### Maximum gap near the Fermi level of GaAl3N4 (P-43m) as a function of share of N replaced by C

At which share of N replaced by C does the maximum gap near the Fermi level of GaAl3N4 (P-43m) reach 2.0 eV, within 0.1 eV? Calculations with PBEsol in VASP 6.6.1 are used to find out. The available settings are limited to 0, 6.25, 12.5 and 25 %.

The search opens with a run at 0 %. The result is 3.3 eV. Run one used an extreme setting, and its value was too high. That leaves settings on one side only, and 6.25 % comes next, giving 2.5 eV. The last two runs, joined by a straight line, suggest about 10.2 %. At 12.5 %, the nearest setting on offer, the result is 2.0 eV. That is within tolerance of the target, so the search stops here after three runs.